### Tuning the minimum direct gap of Li2SiO3 (Cmc2_1) by strain along [010] under uniaxial stress

For Li2SiO3 (Cmc2_1), the question is which strain along [010] under uniaxial stress gives a minimum direct gap of 5.397 eV, with a tolerance of 0.008 eV. The runs use AM05 in SIESTA. Calculations are available only at 0, +1.2, +2.4 and +3.6 %.

The search begins at 0 %, which gives 5.483 eV. The search began at the end of the range of settings, where the result came out too high. This leaves settings on one side only. With +1.2 % the calculation gives 5.450 eV. A linear estimate from the two latest runs gives about +3.1 %. Running at +3.6 %, the closest available setting, yields 5.376 eV. Drawing a straight line through the last two results puts the target near +2.9 %. The run is made at +2.4 %, the nearest available setting, and gives 5.414 eV. Neither +2.4 % nor +3.6 % gives a result within the tolerance, even though they are neighbours and the target of 5.397 eV lies between their results. The closer one is +2.4 %, at 5.414 eV. A straight-line estimate puts the target at about +2.9 %.